# Searching crystals that contain silicon for a chosen elastic constant C44

This example shows how to search 12 crystals that contain silicon for an elastic constant C44 of 131.85 GPa, to within 5.00 GPa, by calculating the elastic constant C44 of one candidate at a time with HSE06 in the unnamed plane-wave code.

Earlier calculations give the volume per atom for every candidate, as shown here.

| candidate | structure | volume per atom (Å³) |
|---|---|---|
| LaZnSi | P6_3/mmc | 22.6 |
| Ga2SiS | I-42d | 21.7 |
| LiCdAgSiS4 | I-4 | 21.5 |
| Zn2Si | antifluorite | 17.2 |
| TaMoSi | P-62m | 15.1 |
| ZrCo2Si2 | I4/mmm | 13.1 |
| ZnAl2SiAs4 | I-42m | 22.3 |
| Cd2Si | antifluorite | 22.3 |
| AuSi | NiAs type | 17.9 |
| ScSiO | R-3m | 14.6 |
| NaCdAgSiS4 | I-4 | 23.3 |
| LiIr2Si | Heusler | 11.9 |

Among crystals that contain silicon, a larger volume per atom has mostly gone with a lower elastic constant C44 in earlier results, and this helps us decide what to try next.

We begin with NaCdAgSiS4, which gives an elastic constant C44 of 16.27 GPa. Since the value is too low, we look for a smaller volume per atom. ScSiO has 14.6 Å³, and its result is 86.30 GPa. Too low. Following the rule of thumb, we move to a smaller volume per atom and try LiIr2Si (11.9 Å³), which gives 128.42 GPa. This is within the tolerance, so this crystal is the one we were looking for.